**The minimum optical phonon frequency of Ti (hcp) as a function of biaxial strain in the (0001) plane**

The question taken up next concerns Ti (hcp): which biaxial strain in the (0001) plane gives it a minimum optical phonon frequency of 132.3 cm⁻¹, to within 0.4 cm⁻¹? It is settled by calculations with PBEsol in VASP. Calculations are available at 0, +0.8, +1.6 and +2.4 % and at no other settings.

A first calculation is made at 0 % and returns 126.5 cm⁻¹.

Since the first run sat at a limit of the range and undershot, the remaining candidates all lie on one side. Of these, +0.8 % comes next, with a result of 129.3 cm⁻¹.

A straight line through the last two runs reaches the target at about +1.66 %. The nearest available setting is +1.6 %, which gives 132.5 cm⁻¹.

Since this falls within the tolerance, the search is complete.